## Exercise: setting the band gap of GaSe (single layer) by changing the share of Se replaced by S

We want to know at which share of Se replaced by S the band gap of GaSe (single layer) comes to 2.28 eV, allowing 0.02 eV either way. PBE+D3(BJ) calculations in GPAW will tell us. For the geometry, we used structures that had already been relaxed with PBE. The settings you can choose from are 0, 16.7, 66.7, 83.3 and 100 %, and nothing in between can be run.

Starting at 83.3 %, we obtain 2.21 eV.

We are below the target. To find out which direction helps, we run at 100 % as well, which gives 2.28 eV. That meets the target of 2.28 eV within the tolerance, and the search ends.